Minimum direct gap of Rb2SnBr6 (Fm-3m) as a function of pressure

This entry tracks a search over pressure for Rb2SnBr6 (Fm-3m). The target is a minimum direct gap of 1.64 eV within 0.01 eV, and each run uses LAK in VASP. Available settings for the runs: 0, 1, 2, 3 and 4 GPa, and no others.

First run at 0 GPa: 1.80 eV. With the starting run at the edge of the range and its value too high, all remaining candidates lie on one side. Result for 1 GPa: 1.74 eV. Drawing a straight line through the two latest results puts the target at about 2.7 GPa, so 3 GPa is used as the nearest available setting. Result: 1.67 eV. Fitting a straight line to the last pair of runs points to about 3.9 GPa. At 4 GPa, the nearest setting on offer, the result is 1.64 eV. Close enough to 1.64 eV. Done after four runs.